The aim is to find, among 8 crystals of space group R3m that contain phosphorus, one with a formation energy of -0.225 eV/atom, within 0.010 eV/atom. Candidates are calculated one by one with LDA in SIESTA. Earlier calculations give the volume per atom of each candidate:

\begin{tabular}{lr}
\hline
candidate & volume per atom (Å³) \\
\hline
In4As3P & 27.171 \\
Al2In3As3P2 & 24.609 \\
AlIn6As3P4 & 25.524 \\
Ga3In2P5 & 21.955 \\
Ga5AsP4 & 20.359 \\
Al3Ga2AsP4 & 20.574 \\
Al5AsP4 & 20.635 \\
In5AsP4 & 25.547 \\
\hline
\end{tabular}

For crystals of space group R3m that contain phosphorus, earlier results show volume per atom and formation energy mostly rising together. A larger volume per atom therefore points to a higher formation energy.

The first run, on Al2In3As3P2, yields -0.323 eV/atom.

A larger volume per atom should raise the result, so In4As3P (27.171 Å³) follows and gives -0.220 eV/atom.

This crystal fits the target, and no further candidates are needed.